# Finding a crystal with a chosen elastic constant C12 among crystals that contain bromine

Out of 8 crystals that contain bromine, I looked for one with an elastic constant C12 of 19.43 GPa, within 1.00 GPa. Each candidate was calculated in turn using PBE+D3(BJ) in CP2K.

The following table shows the volume per atom of each candidate, which was obtained in earlier calculations.

\begin{tabular}{lr}
\hline
candidate & volume per atom (Å³) \\
\hline
RbSrIBr2 (P4/mmm) & 44.64 \\
Rb4PBr (P-6m2) & 37.08 \\
RbGeIBr2 (P4/mmm) & 35.38 \\
AgBr (zinc blende) & 30.14 \\
CsPbBr3 (cubic perovskite) & 41.75 \\
RbSnIBr2 (P4/mmm) & 41.64 \\
BaBiSe2Br (I4mm) & 35.15 \\
BaBiS2Br (I4mm) & 31.97 \\
\hline
\end{tabular}

Earlier results for crystals that contain bromine show that those with a larger volume per atom mostly have a lower elastic constant C12, and this was used to guide the choice of candidates.

1. The calculation for BaBiSe2Br, the first candidate, gives 34.78 GPa.
2. Since the result is too high, I moved to CsPbBr3, whose volume per atom is larger at 41.75 Å³, and this gives 6.02 GPa.
3. A linear estimate based on the last two results suggests a volume per atom of about 38.67 Å³. Of the remaining crystals, Rb4PBr (37.08 Å³) lies nearest to this, and its result is 19.44 GPa.

The result is within the tolerance of the target, which means this is the crystal being looked for. The search took three runs.